For MgZnSn2O6 (R3), the mean nearest-neighbour distance depends on the share of Sn replaced by Ge. This search finds the share of Sn replaced by Ge that gives a mean nearest-neighbour distance of 1.9394 Å, within 0.0060 Å. The calculations are done with MACE-MPA-0 in MACE. Runs are possible only at the following settings: 0, 25, 50, 75 and 100 %.

The first run is at 100 %. It gives 1.9212 Å. With 75 %, the second run gives 1.9497 Å. It is chosen because the first run, made at the end of the range, gave a value that is too low. Only one side of the range was left to search. For 75 % and 100 %, the two results lie on opposite sides of 1.9394 Å. These settings are neighbours, so no setting in between can be tried. Neither result is within the tolerance. The closer one is 1.9497 Å, from 75 %. Linear interpolation gives an estimate of about 84 %.